Sought: the biaxial strain in the (0001) plane that brings the mean nearest-neighbour distance of CaAl9Pt2 (P6/mmm) to 2.6187 Å, within 0.0020 Å. Each run uses PBE in VASP. Only the settings -2, -1, 0, +1 and +2 % are available for calculation, and no values in between can be run.

A first run at 0 % yields 2.6316 Å.

It is known that stretching a crystal usually moves its atoms apart. Because the current value is too high, the next run used -1 % and obtained 2.6198 Å. That result is within the tolerance, and the search stops after two runs.